Which of the 10 crystals that contain iridium has a density of 7.13 g/cm³, give or take 0.30 g/cm³? I checked one candidate at a time with r2SCAN calculations in the unnamed plane-wave code.

Below is the mean atomic mass of each candidate, which was known beforehand.

```
candidate             mean atomic mass (u)
V3IrO8 (C2/m)                        39.42
IrGe (Pnma)                         132.43
Al3Ir5 (Cmmm)                       130.26
IrWO4 (P2_1/c)                       73.34
TiIrSi (P-62m)                       89.39
Ni3IrSiGe3 (Pm)                      76.78
Hf2Ir (I4/mcm)                      183.07
In2Ir (I4/mcm)                      140.62
Co2NiIrSi4 (Pm)                      60.14
Ti2Al2RhIrRu2 (I4mm)                 80.87
```

Among crystals that contain iridium, a higher mean atomic mass has mostly gone with a higher density in earlier results. That steered which candidate I picked next.

I started with Ti2Al2RhIrRu2, which gave 9.63 g/cm³.

Since the result was too high, I moved to a crystal with a lower mean atomic mass, Co2NiIrSi4 (60.14 u), and got 8.12 g/cm³.

The last two results, joined by a straight line, point to a mean atomic mass of about 46.55 u. Among those left, V3IrO8 is closest with 39.42 u. Its result was 6.58 g/cm³.

The search has come to an end without a match. Going by the results so far and the rule that guided the search, the crystal we want should have a mean atomic mass between 39.42 u and 60.14 u, but none of the untried candidates falls in that range. The closest I got was V3IrO8, at 6.58 g/cm³.